The thickness of a film with (110) faces at which the ionisation energy of SrS (rock salt) equals 4.898 eV, to within 0.020 eV, is found by calculations in GPAW with HSE06@PBE. Before these calculations, the structures were relaxed with r2SCAN. Only the following settings are available for calculation: 4.2, 8.5, 12.7 and 16.9 Å.

The search begins at 4.2 Å, where the value is 5.302 eV.
The first run, made at the end of the available range, gave too high a value. This leaves the settings on one side only. Of these, 12.7 Å is next, and it yields 4.834 eV.
The target is enclosed by the runs at 4.2 Å and 12.7 Å. At 8.5 Å, between them, the value is 4.893 eV.
The result lies within the tolerance, and the search stops here, after three runs.